Here the minimum direct gap of NaLiCl2 (P4/mmm) should come out at 7.25 eV, within 0.01 eV. The unknown is the biaxial strain in the (001) plane. We search for it with B3LYP runs in Quantum ESPRESSO 7.5. The structures were relaxed beforehand with PBE. We can only run the calculations at -4.5, -3, -1.5 and 0 %.

To begin, we take 0 %. This yields 7.17 eV. Starting at an extreme setting gave a value that was too low. Only one direction is now open. The next run uses -1.5 % and returns 7.25 eV. This is within the tolerance, so the search ends.